To establish the thickness of a film with (100) faces that gives TaVN2 (Imm2) a density of states near the Fermi level of 1.126 states/eV per atom (tolerance 0.020 states/eV per atom), a series of PBE calculations was performed with Quantum ESPRESSO 7.5. Runs are available at 4.3, 5.8, 7.2 and 8.6 Å and at no other settings.

At 5.8 Å, the initial run gave a value of 0.767 states/eV per atom. With the value too low and only one run available, the direction was uncertain, so a second calculation was carried out at 4.3 Å. It gave 1.121 states/eV per atom. With this value inside the tolerance, the search was concluded.